# Matching a wanted maximum zone-centre phonon frequency without LO shift among crystals that contain aluminium

To find which of 12 crystals that contain aluminium reaches a maximum zone-centre phonon frequency without LO shift of 334.0 cm⁻¹, to within 20.0 cm⁻¹, the candidates go through SevenNet-l3i5 calculations in SevenNet one at a time. What is known in advance is the mean atomic mass of each candidate, given in the following table.

| candidate | structure | mean atomic mass (u) |
|---|---|---|
| Sc2AlIn3N6 | P2/m | 45 |
| TaAlPb2O6 | Amm2 | 72 |
| CaHfAl2O6 | I-42m | 37 |
| Al4P2TeSe | Fmm2 | 47 |
| AlCuPt2 | I-4m2 | 120 |
| CaAl2In2 | Imm2 | 65 |
| YAlS3 | R-3c | 42 |
| Al6NiRh2Ru3 | Immm | 61 |
| TiAl4CoNi2 | Pmmm | 42 |
| TaMn2Al | Heusler | 79 |
| TiAl2PbO6 | R32 | 41 |
| Al6CoRu3 | P3m1 | 52 |

The search is guided by earlier results for crystals that contain aluminium, in which a higher mean atomic mass usually came with a lower maximum zone-centre phonon frequency without LO shift.

1. Calculated first, Sc2AlIn3N6 yields a maximum zone-centre phonon frequency without LO shift of 621.5 cm⁻¹.
2. Since the result is too high, the search turns to TaMn2Al, whose mean atomic mass is higher at 79 u. Its result is 322.3 cm⁻¹.

This is the crystal the search was looking for, found after two runs.